This search fixes the strain along [100] under uniaxial stress for which ZrTi3Si8 (Amm2) reaches a mean nearest-neighbour distance of 2.4939 Å, give or take 0.0010 Å. Calculations: PET-MAD-S 1.6, UPET. The setup allows runs at -1.5, -0.75, 0, +0.75 and +1.5 % and at no other settings.

We start at 0 % and get 2.4982 Å. We know that stretching a crystal usually moves its atoms apart. With the value too high, the next setting is -0.75 %, and it returns 2.4935 Å. That is within the tolerance. The search takes two runs in total.